This study seeks the pressure that brings the density of Ga2O3 (R-3c) to 6.71 g/cm³, within 0.02 g/cm³, by means of PBEsol calculations with VASP 6.6.1. Runs could be performed exclusively at 0, 3, 6 and 12 GPa, and no intermediate settings were considered.

A first calculation is made at 0 GPa, giving 6.39 g/cm³.

The current value is too low. As pressure raises the density, the appropriate next setting is 6 GPa, for which the calculation returned 6.56 g/cm³.

The straight line through the preceding two runs meets the target at roughly 11.3 GPa. At the nearest available setting, 12 GPa, the result is 6.72 g/cm³.

The value thus meets the target of 6.71 g/cm³ within the stated tolerance, and the search ends here after three runs.